### Looking through crystals that contain gallium for the target maximum atomic spin moment

We search 9 crystals that contain gallium for one with a maximum atomic spin moment of 1.7 μB, give or take 0.1 μB, running LDA in VASP for one candidate at a time.

For each candidate, the mean nearest-neighbour distance is already known from earlier calculations. The table collects these values.

<table>
<tr><th>candidate</th><th>structure</th><th>mean nearest-neighbour distance (Å)</th></tr>
<tr><td>Ga2FeMoGe2</td><td>P-4m2</td><td>2.49</td></tr>
<tr><td>NbGa4Fe2WGe4</td><td>I-42m</td><td>2.50</td></tr>
<tr><td>TiGaO3</td><td>R3c</td><td>1.93</td></tr>
<tr><td>MnCrGa2</td><td>Heusler</td><td>2.52</td></tr>
<tr><td>GaInCo4</td><td>P-6m2</td><td>2.36</td></tr>
<tr><td>GaIn4CuO8</td><td>F-43m</td><td>2.02</td></tr>
<tr><td>Mn6ZnGaN2</td><td>Fm-3m</td><td>2.00</td></tr>
<tr><td>SmGa2Pd2</td><td>I4/mmm</td><td>2.61</td></tr>
<tr><td>Al2GaNi9</td><td>P4/mmm</td><td>2.46</td></tr>
</table>

Earlier results for crystals that contain gallium show that those with a larger mean nearest-neighbour distance mostly have a larger maximum atomic spin moment. This guides the choice of candidates.

Starting candidate Al2GaNi9. Result: 0.1 μB.

That is too low, so we move to a crystal with a larger mean nearest-neighbour distance: SmGa2Pd2, at 2.61 Å. It gives 5.5 μB.

We fit a straight line to the last two results and find a mean nearest-neighbour distance of about 2.50 Å. Among the rest, NbGa4Fe2WGe4 (2.50 Å) is nearest. It gives 1.4 μB.

A straight line through the last two results puts the target at a mean nearest-neighbour distance of about 2.51 Å. Of the candidates left, MnCrGa2 comes nearest (2.52 Å) and gives 2.1 μB.

The search ends with no match after four runs. Judging by the results and the guiding rule, the wanted mean nearest-neighbour distance lies between 2.50 Å and 2.52 Å, but the untried candidates offer nothing there. The best result remains 1.4 μB for NbGa4Fe2WGe4.